**Volume per atom among crystals that contain aluminium**

Among 16 crystals that contain aluminium, one is sought whose volume per atom equals 28.706 Å³, to within 0.700 Å³. Candidates are calculated one after another with r2SCAN, using the unnamed code.

The following table lists the candidates together with their mean atomic mass, which is already known.

| candidate | structure | mean atomic mass (u) |
|---|---|---|
| VAlCo2 | Heusler | 48.95 |
| AlGaInSb2P | C222_1 | 81.00 |
| AlGaTeS2 | Cc | 57.69 |
| AlGaPN | Pmm2 | 35.42 |
| GaAlSb2 | P3m1 | 85.06 |
| AlInP2 | Pmc2_1 | 50.94 |
| AlSiP3 | Pnma | 29.60 |
| AlGa2InSb2As2 | Pm | 84.33 |
| AlSbAsN | P3m1 | 59.42 |
| MgZnAlCuTe4 | I-4 | 86.33 |
| TiAlCu | Imma | 46.13 |
| Y3AlN4 | R-3m | 43.72 |
| Mn2AlCo | F-43m | 48.95 |
| GaAl3N4 | Amm2 | 25.84 |
| ZrHfTiAlN | Pmma | 71.71 |
| Al4GaAs5 | Cm | 55.23 |

Earlier results for crystals that contain aluminium show that those with a higher mean atomic mass mostly have a larger volume per atom, and this tendency guides the choice of candidates.

1. Starting with GaAl3N4, the calculated volume per atom amounts to 11.091 Å³.
2. The value lies below the target. The next candidate is therefore AlGaInSb2P, with a higher mean atomic mass of 81.00 u, and its calculation yields 27.758 Å³.
3. A linear estimate from the last two results puts the target near a mean atomic mass of 84.14 u. Of the candidates still available, AlGa2InSb2As2, at 84.33 u, is closest, and its calculation yields 27.183 Å³.
4. The result for AlGa2InSb2As2 moved away from the target, contrary to the rule of thumb, which shows that the mean atomic mass does not determine the outcome alone. The search continues nonetheless. As the result is too low, MgZnAlCuTe4 is chosen next, its mean atomic mass of 86.33 u being higher. It produces 29.226 Å³.

With this value the search is complete, as this crystal meets the requirement.